### Band gap of BaTiO3 (R3m) as a function of biaxial strain in the (0001) plane

At which biaxial strain in the (0001) plane does the band gap of BaTiO3 (R3m) reach 2.43 eV, within 0.02 eV? Calculations with LDA in Quantum ESPRESSO answer this question. Before these calculations, all structures had been relaxed with PBE. For this search, the permitted settings are -3, -1.5, 0, +1.5 and +3 % and no others.

A first run at +3 % results in 2.66 eV.

A value that is too high, from a first run at an extreme setting, leaves settings on one side only. Next in line was 0 %, which gave 2.53 eV.

A straight line through the last two runs reaches the target at about -2.3 %. The nearest available setting is -3 %, which gives 2.29 eV.

The last two runs, joined by a straight line, point to about -1.2 %. Taking the nearest setting, -1.5 %, gives 2.43 eV.

That is close enough to 2.43 eV, so the search stops after four runs.